The question was at which pressure the volume per atom of AlSbO4 (P3_121) came to 13.91 Å³, within 0.20 Å³. This was answered by PBE calculations in VASP 6.6.1. Runs were possible only at 0, 1.5, 3 and 6 GPa.

First run at 0 GPa: 16.39 Å³. The value so far was too high. Since pressure lowers the volume per atom, the next run used 3 GPa, on the side this pointed to, and gave 14.57 Å³. Right direction, too short a step. Continued to 6 GPa: 13.32 Å³. The search ended without a match. The target, 13.91 Å³, lay between the results for 3 GPa and 6 GPa, two neighbouring settings, yet both missed it by more than the tolerance. 6 GPa came closest at 13.32 Å³. Linear interpolation put the target at roughly 4.6 GPa.